The aim was to find which of 12 crystals that contain hydrogen has an elastic constant C13 of 14.45 GPa to within 2.00 GPa. Candidates were calculated one after another with UPET at the PET-MAD-S 1.6 level.

The following table lists the candidates together with their formation energy, taken from earlier calculations.

| candidate | formation energy (eV/atom) |
|---|---|
| ZrCuH6 (R-3m) | 0.0566 |
| InH2F (P4/mmm) | -0.7303 |
| YScAg2H8 (I-4) | -0.2461 |
| Cs3HBr2 (P-6m2) | -1.4631 |
| YGaAg2H8 (I-4) | 0.0249 |
| Sr2PH (P4/mmm) | -0.9810 |
| Al2GaH9 (P-3m1) | 0.0904 |
| ScH2F (P4/mmm) | -1.5295 |
| LiCuHBr (R3m) | -0.5423 |
| BaPH (R3m) | -0.9096 |
| GaIn2H9 (P-3m1) | 0.2928 |
| Li4AsH (I4_1/a) | -0.6039 |

The choice of the next candidate was based on earlier results for crystals that contain hydrogen, according to which a higher formation energy is mostly accompanied by a higher elastic constant C13.

A value of 40.67 GPa was obtained for the first candidate, GaIn2H9.

The result lay above the target. Accordingly, a candidate with a lower formation energy was selected, namely LiCuHBr (-0.5423 eV/atom), which gave 18.22 GPa.

Fitting a straight line to the last two results pointed to a formation energy of about -0.6825 eV/atom. Next was InH2F, with -0.7303 eV/atom, the nearest available. Result: 8.84 GPa.

According to a linear estimate, the target corresponded to a formation energy of about -0.6179 eV/atom. The next candidate was Li4AsH (-0.6039 eV/atom), which gave 15.84 GPa.

Agreement within the tolerance was thereby obtained, and the search among the crystals was ended after four runs.